The exercise asked at which biaxial strain in the (001) plane the mean nearest-neighbour distance of Ga2BAs2P (Imm2) reached 2.1850 Å, within 0.0010 Å. Calculations with PBEsol in Quantum ESPRESSO 7.5 were used to answer it. Calculations were limited to the settings 0, +1, +2 and +3 %.

Starting at +3 %, we found 2.2014 Å. At this stage the value was too high. It is known that stretching a crystal usually moves its atoms apart. The search therefore continued with +2 %, and the result was 2.1932 Å. From the last two runs, a linear estimate put the target at about +1.0 %. The nearest setting we could use was +1 %. It gave 2.1846 Å. With the result inside the tolerance around the target of 2.1850 Å, the search finished after three runs.